Screening crystals of two elements for a given density of states near the Fermi level

A density of states near the Fermi level of 1.205 states/eV per atom, within 0.040 states/eV per atom, is sought among 12 crystals of two elements. Candidates are calculated one after another with LDA in FLEUR MaX-R8.1.

The table below gives the known mean atomic mass of every candidate.

| candidate | structure | mean atomic mass (u) |
|---|---|---|
| FeNi3 | Cu3Au type | 58.0 |
| FePt3 | Cu3Au type | 160.3 |
| TiMo | Cmmm | 71.9 |
| NiPd | R-3m | 82.6 |
| IrSi | Pnma | 110.2 |
| Pt9Re | P-6m2 | 194.2 |
| TiN | rock salt | 30.9 |
| LiZn | P4/mmm | 36.2 |
| ZnTe | rock salt | 96.5 |
| Fe2Co | Cmmm | 56.9 |
| Fe2Pt3 | R-3m | 139.4 |
| IrRu2 | C2/c | 131.5 |

For crystals of two elements, earlier results link a higher mean atomic mass with a higher density of states near the Fermi level in most cases. The choice of the next candidate followed this rule.

The first calculation, for TiN, gives 0.394 states/eV per atom. This falls short of the target. IrRu2 is chosen next, since its mean atomic mass of 131.5 u is higher. The result is 0.761 states/eV per atom. The value is too low. The search moves to a higher mean atomic mass. Pt9Re, with 194.2 u, gives 1.469 states/eV per atom. A linear estimate from the last two results gives a mean atomic mass of about 170.8 u. The closest remaining crystal is FePt3, at 160.3 u. Its result is 1.279 states/eV per atom. A straight line through the two latest results points to a mean atomic mass near 147.1 u. Fe2Pt3 has a mean atomic mass of 139.4 u, the closest among those left. The result is 1.221 states/eV per atom. This is the crystal that was looked for. No further crystals were checked.